Screening of crystals of space group Cm for a target mean nearest-neighbour distance

A mean nearest-neighbour distance of 2.605 Å, within 0.030 Å, is the target for a search among 12 crystals of space group Cm. Each candidate is calculated in turn with PBEsol in VASP.

For every candidate, the mean atomic mass is available in advance, as listed here.

| candidate | mean atomic mass (u) |
|---|---|
| B4C | 11 |
| Zn3Al2GaIn3O12 | 41 |
| Ge2BiSbTeSe4 | 102 |
| Al5In3Sb4P2N2 | 66 |
| Sc2Sb2Te5Se | 105 |
| Mg4TeSeS2 | 46 |
| Si7GeSn4 | 62 |
| CdCu2SnTeS3 | 73 |
| TiCu4GeSe3S3 | 59 |
| CoNiRu2Si8 | 45 |
| Ti5Se3S | 56 |
| Cd6Te2Se3S | 100 |

Earlier results for crystals of space group Cm show that those with a higher mean atomic mass mostly have a larger mean nearest-neighbour distance. For crystals of space group Cm, this is used to guide the choice. The first candidate is CoNiRu2Si8, with a calculated mean nearest-neighbour distance of 2.307 Å. As the last value lies below the target, CdCu2SnTeS3, with a higher mean atomic mass of 73 u, follows. It yields 2.372 Å. A higher mean atomic mass is sought because the last value is too low. The candidate Cd6Te2Se3S (100 u) is taken and gives 2.621 Å. This crystal is therefore the one sought, and the search ends after three runs.